## Search for the strain along [1-100] under uniaxial stress that gives ZrHfN2 (P-6m2) a target volume per atom

Target: a volume per atom of 11.896 Å³ for ZrHfN2 (P-6m2), within 0.005 Å³, reached by adjusting the strain along [1-100] under uniaxial stress. Each run is a PBE calculation in Quantum ESPRESSO. Only the settings -0.5, 0, +0.5 and +1 % can be used for runs.

A first run at +1 % gives 11.999 Å³. So far the result is too high. It is known that stretching a crystal usually gives it more volume. The next setting was therefore 0 %, which gave 11.930 Å³.

A straight line through the two latest results meets the target at about -0.49 %. The setting -0.5 % is taken as nearest and gives 11.896 Å³. With this, the target of 11.896 Å³ is matched within the tolerance. The search ends here.